## Search over biaxial strain in the (0001) plane for a chosen mean nearest-neighbour distance of AlBN2 (R3m)

This section looks for the biaxial strain in the (0001) plane that gives AlBN2 (R3m) a mean nearest-neighbour distance of 1.6571 Å, within 0.0010 Å. All runs use optB88-vdW in CP2K. Calculations are available only at -1.6, -0.8, 0, +0.8 and +1.6 %.

The first run is at 0 %. It gives 1.6524 Å. A result that is too low calls for a change of setting. The change is chosen because stretching a crystal usually moves its atoms apart. +0.8 % is taken next. It yields 1.6572 Å. This value is close enough to the target. The search is complete.